Searching among crystals of space group R-3m that contain oxygen for a given elastic constant C12

Calculations with MACE-MPA-0, carried out in MACE 0.3.16 for one candidate after another, are used to find which of 13 crystals of space group R-3m that contain oxygen has an elastic constant C12 of 64.72 GPa within 4.00 GPa.

The table that follows lists the formation energy of each candidate, taken from earlier calculations.

| candidate | formation energy (eV/atom) |
|---|---|
| AlIn3Cd2O8 | -1.824 |
| InAuO2 | -1.113 |
| ZrTiO4 | -3.170 |
| Sc4Cu3AgO8 | -2.467 |
| ZrHfO4 | -3.555 |
| AuAsO2 | -0.568 |
| Na2Li2SO | -1.149 |
| Y4Hf3SnO14 | -3.476 |
| LaCuPO | -1.831 |
| Ti3NO3 | -2.545 |
| Ca2MgP2O8 | -2.862 |
| HfNb3O8 | -2.736 |
| Ca8ZnCdO10 | -2.728 |

Earlier results for crystals of space group R-3m that contain oxygen show that those with a higher formation energy mostly have a lower elastic constant C12. This trend guides the choice of candidates.

For Ca8ZnCdO10, the first candidate, the calculation gives 81.06 GPa. With the last value too high, Ti3NO3 is taken next, as its formation energy (-2.545 eV/atom) is higher. The calculation yields 166.48 GPa. With Ti3NO3, the result departs from the target rather than approaching it. This shows that the formation energy is not all that matters, and the search continues. With the last value too high, AuAsO2 is taken next, as its formation energy (-0.568 eV/atom) is higher. The calculation yields 60.30 GPa. Below the target as it is, this result calls for a crystal with a lower formation energy. The choice falls on InAuO2, with -1.113 eV/atom, which gives 66.54 GPa. Here the target of 64.72 GPa is met, and the crystal in question has been found after four runs.